Among 11 point defects in crystals that contain hafnium, we are looking for one whose change in volume per atom is -1.120 %, to within 0.200 %. Each candidate is calculated in turn with PBEsol in the unnamed plane-wave code. For each candidate, the distance to the site's neighbours is already known from earlier calculations. The values are collected in the following table.

```
candidate    crystal structure                                                             defect  mean distance to neighbours (Å)
HfTiN2F2                    Pm                                          O-doped, cell of 24 atoms                           2.0786
HfTi2N3                  P-3m1                                         Cl-doped, cell of 24 atoms                           2.4055
Zr2HfN3                   C2/m                                                            5.56% O                           2.3466
Zr2HfSnS2O6               Fmm2                                         Nb-doped, cell of 24 atoms                           1.9276
HfSiSe                  P4/nmm  Br-doped, −1% biaxial strain in the (001) plane, cell of 48 atoms                           2.7596
ZrHfSn                   P-62m                                         Ti-doped, cell of 27 atoms                           2.7540
HfSiC2                      Cm                                          B-doped, cell of 32 atoms                           2.1890
Hf2TiVO8                    Pm                                          P-doped, cell of 24 atoms                           2.1397
ZrHfTi2Si8                  Cm                                                             25% Ta                           2.6873
HfTi3O8                   Amm2                                                            3.12% F                           1.9484
BaSrHf2O6                 Imm2                                                            16.7% F                           2.2262
```

Earlier results for point defects in crystals that contain hafnium show that those with a larger distance to the site's neighbours mostly have a larger change in volume per atom as well. We use this to guide the choice among the candidates.

Starting with BaSrHf2O6 with 16.7% F, we find a change in volume per atom of 2.239 %.

Too high. The next candidate should have a smaller distance to the site's neighbours, so we pick Nb-doped Zr2HfSnS2O6, with 1.9276 Å, and get -1.620 %.

A straight line through the last two results puts the target at a distance to the site's neighbours of about 1.9663 Å. Of the candidates left, HfTi3O8 with 3.12% F comes nearest (1.9484 Å), and it gives -1.128 %.

This is the crystal we were looking for.